### AlNi (CsCl type): tuning the density through the share of Ni replaced by Ag

Calculations with PBEsol in the unnamed plane-wave code are used to find a share of Ni replaced by Ag for AlNi (CsCl type). At that setting, the density should equal 6.38 g/cm³ within 0.04 g/cm³. The choice of setting is limited. A run can be made at 0, 25, 50, 87.5 and 100 % only.

The first setting is 50 %. It gives 6.66 g/cm³.

This is too high. One run does not show which way to go. A second run is therefore made at 100 %. It gives 6.89 g/cm³.

The result moved further from the target. The next setting, 25 %, lies on the other side. There the value is 6.38 g/cm³.

This is within the tolerance. No further run is needed.